We have 14 crystals that contain barium and want one with a formation energy of -2.667 eV/atom, within 0.100 eV/atom. The formation energy is calculated for one candidate at a time, with PBEsol using VASP. For each candidate, the volume per atom is known from earlier calculations:

| candidate | volume per atom (Å³) |
|---|---|
| Ba3P2S8 (P-3m1) | 24.6 |
| BaLiBi (P6_3/mmc) | 32.1 |
| BaSrPt2O6 (P-6m2) | 14.5 |
| BaLu2Ti (P-6m2) | 28.3 |
| BaTi2SnS6 (P4/mmm) | 21.0 |
| Ba2HfNbO6 (Fm-3m) | 13.9 |
| Ba2CdHgTe4 (Pmn2_1) | 36.6 |
| BaCa2Sn3O9 (P4/mmm) | 13.4 |
| Ba2SiGeO6 (Fm-3m) | 11.3 |
| BaSrSi (half-Heusler) | 38.4 |
| BaSrW2O8 (I-4) | 15.6 |
| BaCaMn2Bi4 (P4mm) | 28.4 |
| BaSrRuO4 (I4mm) | 14.2 |
| BaNaF3 (cubic perovskite) | 14.7 |

Since earlier results for crystals that contain barium show that a larger volume per atom mostly goes with a higher formation energy, we can use the volume per atom to guide the choice.

The search starts with BaNaF3, which gives -3.295 eV/atom. That is too low, so the next candidate should have a larger volume per atom: BaTi2SnS6, at 21.0 Å³. It gives -1.216 eV/atom. A straight line through the last two results puts the target at a volume per atom of about 16.6 Å³. Of the remaining candidates, BaSrW2O8 comes nearest, with 15.6 Å³, and gives -2.684 eV/atom. That is close enough to -2.667 eV/atom, and the search ends with this crystal.